We search for the biaxial strain in the (100) plane that brings the density of BPO4 (I-4) to 2.63 g/cm³ within 0.01 g/cm³, using r2SCAN in GPAW. The setup permits calculations at 0, +1, +2 and +3 % and at no other settings.

A first calculation at 0 % returns 2.78 g/cm³. The current result is too high, and stretching a crystal usually lowers its density. The search therefore tries +1 % next and obtains 2.73 g/cm³. The linear estimate from the last two runs puts the target near +3.0 %. We run the closest setting, +3 %, and get 2.63 g/cm³. The result lies within the tolerance, which ends the search after three runs.